Which of 14 films with (100) faces has a maximum atomic spin moment of 6.80 μB, within 0.10 μB? The maximum atomic spin moment is calculated one candidate at a time with PBEsol in VASP 6.6.1.

The mean nearest-neighbour distance of each candidate is known from earlier calculations:

| candidate | crystal structure | film | mean nearest-neighbour distance (Å) |
|---|---|---|---|
| Co6Ir(100) | C2/m | 12.4 Å | 2.4200 |
| CsFe2SiAs(100) | I4mm | 3.7 Å | 2.5214 |
| CoIr2(100) | Immm | 6.7 Å | 2.5176 |
| CoNiCu2(100) | I-4m2 | 5.3 Å | 2.4353 |
| TaVO4(100) | I-4m2 | 5.8 Å | 1.8937 |
| Ti3BSe2(100) | – | 10 Å, B at the surface | 2.2791 |
| Co2NiPt3(100) | C2/m | 13.1 Å | 2.5551 |
| GdAl3Cu(100) | I4mm | 4.1 Å | 2.5557 |
| VMnAs(100) | P4/nmm | 7.1 Å | 2.4353 |
| HfVO4(100) | Cmmm | 9.8 Å | 1.9021 |
| CoPd(100) | Pmmn | 4.0 Å | 2.4083 |
| FeNi4(100) | C2/m | 10.7 Å | 2.4094 |
| AlCoRu(100) | I4mm | 7.1 Å | 2.4435 |
| CaCoNiAs2(100) | I-4m2 | 4.0 Å | 2.3281 |

In earlier results for films with (100) faces, mean nearest-neighbour distance and maximum atomic spin moment mostly rise together. We pick candidates with this in mind.

A first calculation on Co2NiPt3(100) gives 1.97 μB. To bring the value up, a crystal with a larger mean nearest-neighbour distance is chosen. This is GdAl3Cu(100) (2.5557 Å), which gives 6.82 μB. This is the crystal sought. The search ends after two runs.